# AlPd (CsCl type) and the strain along [110] under uniaxial stress needed for a target uniaxial stress

We look for the strain along [110] under uniaxial stress that brings the uniaxial stress of AlPd (CsCl type) to -2.34 GPa, within 0.20 GPa, using PET-OMAD-S calculations in UPET. Only the settings -1.6, -0.8, +0.8 and +1.6 % are available for calculation.

Starting at +1.6 %, we get 2.37 GPa. So far the result is too high, and physics points the way: more stretching needs more tensile stress. The search therefore tries +0.8 % and obtains 1.17 GPa.

A straight line through the last two runs reaches the target at about -1.54 %. The nearest available setting is -1.6 %, and it gives -2.33 GPa. This result lies close enough to the target of -2.34 GPa, and the search ends after three runs.